WB4 (Immm) and biaxial strain in the (001) plane: a step-by-step search for a wanted strain normal to the plane

This search asks which biaxial strain in the (001) plane gives WB4 (Immm) a strain normal to the plane of -0.316 %, with a tolerance of 0.030 %. The answer comes from a series of calculations with PBEsol in VASP 6.6.1. Only -1.5, -0.75, +0.75 and +1.5 % are available as settings for the runs, and any answer must be chosen from among them.

Our first calculation, at +0.75 %, yields -0.164 %.

Because the current value is too high, we need to push it the other way. Here a basic physical fact helps: a crystal that is stretched in a plane usually gets thinner across it. Following it, we choose +1.5 % and obtain -0.326 %. The result lies within the tolerance, which means the search is finished. Reaching -0.316 % took two runs.